## Search over strain along [100] under uniaxial stress for the maximum atomic spin moment of HfMn3Fe3Ge6 (P2)

Calculations with PBEsol in VASP 6.6.1 were used to find the strain along [100] under uniaxial stress at which the maximum atomic spin moment of HfMn3Fe3Ge6 (P2) came to 1.820 μB, to within 0.010 μB. Runs were available for -2, -1, 0, +1 and +2 %, and only for these.

The run at 0 % came first and yielded 1.880 μB. A second run was made at +1 %, because the value was too high and one run did not show the direction. This run gave 1.929 μB.

A linear estimate from the last two runs put the target at about −1.2 %. The run was made at −1 %, the closest setting available, and gave 1.826 μB. This was within the tolerance, and the search ended after three runs.